## Al2Ga3P5 (Cm): density as controlled by share of P replaced by As

The question addressed here is what share of P replaced by As gives Al2Ga3P5 (Cm) a density of 4.2 g/cm³, to within 0.1 g/cm³. Each step is a calculation with PBE+D3(BJ), carried out in GPAW. The available settings are limited to 0, 40, 60, 80 and 100 %.

Starting at 0 %, the value obtained is 3.4 g/cm³.

An undershoot at the very first run, which used the outermost setting, leaves a single direction open. Moving one step in that direction, to 60 %, gives 4.2 g/cm³.

As this is close enough to the target of 4.2 g/cm³, no further runs were needed.